Share of As replaced by P and the lattice parameter b of AlInAs2 (Cm)

At which share of As replaced by P does the lattice parameter b of AlInAs2 (Cm) come to 4.0769 Å, within 0.0070 Å? I used r2SCAN calculations in VASP 6.6.1 to find out. The answer has to come from runs at 0, 16.7, 50, 83.3 and 100 %, as I cannot run at any other setting.

At 0 %, the first run gives 4.1486 Å. My first run used a setting at one end of the range, and its value came out too high. That leaves only the settings on one side, so I ran 50 % next. It gives 4.0776 Å. The result meets the target of 4.0769 Å within the tolerance, so the search ends after two runs.